### Finding the biaxial strain in the (010) plane that gives Pd2TeSe3 (P2_1) a target density

The target is a density of 7.83 g/cm³ for Pd2TeSe3 (P2_1), with a tolerance of 0.01 g/cm³. We vary the biaxial strain in the (010) plane and compute each setting with PBEsol in the unnamed plane-wave code. Runs are possible only at 0, +0.8, +1.6 and +2.4 %, and the search therefore stays within this set.

The first run, at +1.6 %, gives 7.71 g/cm³.

So far the value is too low. We know that stretching a crystal usually lowers its density. The next run therefore uses 0 % and returns 7.83 g/cm³.

The result meets the target of 7.83 g/cm³ within the tolerance, so the search stops here.